# Searching point defects in crystals that contain lithium for a chosen substitution energy

Among 15 point defects in crystals that contain lithium, we want one with a substitution energy of 4.2 eV, give or take 0.2 eV. The calculations use MACE-MPA-0 in MACE and treat one candidate per run. Earlier calculations give the distance to the site's neighbours of each candidate, listed in the table below.

```
candidate,crystal structure,defect,mean distance to neighbours (Å)
SrLi4Se2Br2,P4/mmm,"Te-doped, cell of 36 atoms",2.66
Li3Ga2Ag3,P-6m2,"Cd-doped, cell of 24 atoms",2.90
Li4Br3Cl,Pm-3m,"Te-doped, cell of 32 atoms",2.82
Li2AlPd,F-43m,"Hg-doped, cell of 32 atoms",2.75
Li4Zn4As3P,P-43m,"C-doped, cell of 48 atoms",2.30
LiAgF2,I-42d,"Cd-doped, cell of 32 atoms",2.16
K3LiGe4,Pnma,"Sr-doped, cell of 32 atoms",3.83
Li6PtPb2,P-62m,"Ge-doped, cell of 27 atoms",2.86
Ba3Na2SrLi2H12,P-4m2,"Pb-doped, cell of 40 atoms",2.26
Li4La2InTl,R-3m,"Si-doped, cell of 32 atoms",3.04
NaLi6Sc,R-3m,"Zn-doped, cell of 32 atoms",2.88
LiAlO2,R-3m,"Pb-doped, +1% biaxial strain in the (0001) plane, cell of 52 atoms",2.15
Li3P,P6_3/mmc,"Si-doped, +2% biaxial strain in the (0001) plane, cell of 72 atoms",2.70
LiInTe2,I-42d,"Ga-doped, cell of 32 atoms",2.67
NaLiFe2As2,P4mm,"P-doped, cell of 24 atoms",2.19
```

For point defects in crystals that contain lithium, earlier results suggest that the substitution energy is mostly lower when the distance to the site's neighbours is larger. The choice of candidates follows this trend. Our first calculation, for Te-doped SrLi4Se2Br2, gives a substitution energy of 0.6 eV. The result is below the target. We move to a crystal with a smaller distance to the site's neighbours, Pb-doped LiAlO2 at 2.15 Å, and obtain 9.0 eV. From a straight line through the last two points, the target should lie near a distance to the site's neighbours of 2.44 Å. Among the remaining candidates, C-doped Li4Zn4As3P (2.30 Å) is closest, and it yields 3.5 eV. Fitting a straight line to the last two results places the target at a distance to the site's neighbours of about 2.28 Å. Pb-doped Ba3Na2SrLi2H12, at 2.26 Å, is the closest of those left, and its result is 4.1 eV. This crystal therefore meets the target of 4.2 eV, and the search is complete after four runs.